### A crystal with a given volume per atom among crystals that contain tantalum

Which of 11 crystals that contain tantalum has a volume per atom of 19.086 Å³, within 0.300 Å³? The volume per atom is calculated one candidate at a time with PBE in SIESTA.

The candidates and their known mean atomic mass are listed here.

| candidate | mean atomic mass (u) |
|---|---|
| Ta3Sn (Cu3Au type) | 165 |
| LuTaO4 (I-4m2) | 70 |
| Ba2YTaO6 (Fm-3m) | 64 |
| TiTa2NbSi8 (Pmm2) | 61 |
| TaNb3 (Fm-3m) | 115 |
| TiTa2NbO8 (Imm2) | 53 |
| TaFePb2O6 (P4/mmm) | 75 |
| LiTa2CuO6 (R32) | 53 |
| Ta2NbSi6 (C222) | 69 |
| TiTaCu2 (Heusler) | 89 |
| TaMo7 (C2/m) | 107 |

Earlier results for crystals that contain tantalum show that those with a higher mean atomic mass mostly have a larger volume per atom. This guides the choice.

1. LuTaO4 is calculated first. The volume per atom is 14.632 Å³.
2. This is too low. A crystal with a higher mean atomic mass is next: TaNb3, with 115 u. It gives 18.227 Å³.
3. The value is below the target, so we pick a higher mean atomic mass. Ta3Sn has 165 u and gives 18.978 Å³.

This is the crystal sought. The search ends after three runs.